A crystal with an effective electron mass of 0.19 mₑ, to within 0.02 mₑ, is to be found among 9 crystals that contain tin. Each candidate is calculated in turn with PBE in VASP 6.6.1. The crystal structures had been relaxed with LDA before these calculations.

Earlier calculations provide the minimum direct gap of every candidate. The values are shown below.

```
candidate  structure  minimum direct gap (eV)
HfSiSnO6          P2                      3.7
SiGeSn2O8        I-4                      2.0
SiSnCO6           P2                      3.0
TaSn2BiO6       I4/m                      1.7
Cd4SnSeS4      I-4m2                      1.0
TiSnPb2O6       Pmm2                      2.5
SiSnPbO6          P2                      1.8
Sr2HfSnO6       I4/m                      4.6
SiGeSnO6          P2                      3.1
```

For crystals that contain tin, earlier results indicate that the minimum direct gap and the effective electron mass mostly rise together. Candidates were therefore chosen on this basis. First, HfSiSnO6 is calculated, giving an effective electron mass of 0.76 mₑ. Since the value is too high, a candidate with a smaller minimum direct gap is chosen. Cd4SnSeS4 (1.0 eV) gives 0.20 mₑ. The target of 0.19 mₑ is matched within the tolerance by this crystal, and the search was closed after two runs.